At which biaxial strain in the (010) plane does the volume per atom of Ga2AsP (Cm) reach 21.19 Å³, within 0.05 Å³? To answer this I ran calculations with LDA in CP2K 2026.2. Please keep in mind that the runs are restricted to 0, +1, +2 and +3 %.

I began at 0 %, which gave 20.91 Å³. It is known that stretching a crystal usually gives it more volume. As the value was too low, the next run used +2 %, and the result was 21.55 Å³. On a straight line through the two latest runs, the target falls at about +0.9 %. The run at +1 %, the closest available, gave 21.22 Å³. As this is within the tolerance, no further runs were needed. The search took three runs in total.